## Finding the pressure that gives TaCr2WP4 (Amm2) a chosen volume per atom

The question here is which pressure sets the volume per atom of TaCr2WP4 (Amm2) to 13.24 Å³, within 0.03 Å³, and we answer it with PBEsol calculations in VASP. Calculations are possible at 0, 3, 6 and 9 GPa and at no intermediate or further settings.

The search begins at 0 GPa, where the result is 13.44 Å³. So far the result is too high, and pressure lowers the volume per atom. The search therefore continues with 6 GPa and obtains 13.09 Å³. A straight line through the two latest results crosses the target near 3.4 GPa. We therefore calculate at 3 GPa, the nearest setting, and get 13.26 Å³. The result meets the target within the tolerance, and the search stops after three runs.